### Adjusting the pressure until VGaO4 (Cmmm) has the wanted mean nearest-neighbour distance

You want to know what pressure brings the mean nearest-neighbour distance of VGaO4 (Cmmm) to 1.843 Å, give or take 0.002 Å. I find out with PBEsol in VASP. Keep in mind that the setup allows 0, 5, 10 and 15 GPa and nothing else.

The first run, at 0 GPa, gives 1.875 Å.

So far the value comes out too high. I choose 5 GPa next because pressure usually brings the atoms closer together, and it gives 1.864 Å.

A straight line through the last two results points to about 14.5 GPa. I run 15 GPa, the closest setting available, and it gives 1.844 Å.

That is within the tolerance, and the search stops here.